Among 12 crystals of three elements, a crystal with a longitudinal speed of sound of 5.4 km/s, within 0.2 km/s, was sought. Candidates were calculated one after another using PBEsol in GPAW. For each candidate, mean nearest-neighbour distance was available from earlier calculations and is shown here.

```
candidate     structure  mean nearest-neighbour distance (Å)
LiMg2Pt         Heusler                                 2.76
NbRuGe            P-6m2                                 2.58
InSbTe2            R-3m                                 3.11
ZrTiN2           P4/mmm                                 2.20
AlGaIr2          P4/mmm                                 2.60
HfSnO4             Cmmm                                 2.07
AlGaCo     half-Heusler                                 2.43
CuBTe2            I-42d                                 2.34
KNa2Bi          Heusler                                 3.39
InAlN2             P3m1                                 1.96
LaLuO3         P6_3/mmc                                 2.21
Cs2PdF6           Fm-3m                                 2.21
```

In earlier results for crystals of three elements, a lower longitudinal speed of sound was mostly found where the mean nearest-neighbour distance was larger. This trend guided the search. CuBTe2 was calculated first and gave 4.7 km/s. Since the last result fell short of the target, ZrTiN2 was tried next, as its mean nearest-neighbour distance of 2.20 Å was smaller. It gave 8.9 km/s. The value was too high. The search moved to a larger mean nearest-neighbour distance with LaLuO3 (2.21 Å), which gave 5.4 km/s. This crystal was within the tolerance of the target, and the search ended after three runs.